The question addressed is which biaxial strain in the (11-20) plane gives SiC (P6_3mc) a band gap of 2.30 eV to within 0.01 eV. The answer comes from a series of r2SCAN+D4 calculations in VASP 6.6.1. Structural relaxation was carried out earlier with PBEsol, and the relaxed structures served as input for these calculations. Calculations are limited to a fixed set of settings, namely 0, +0.8, +1.6 and +2.4 %.

The search begins at 0 %, where the calculation gives 2.40 eV. With the starting setting at the edge of what is available and its result above the target, the search can only proceed in one direction. It moves to +0.8 %, where the calculation returns 2.30 eV. This result lies within the tolerance around the target of 2.30 eV, so the search stops here after two runs.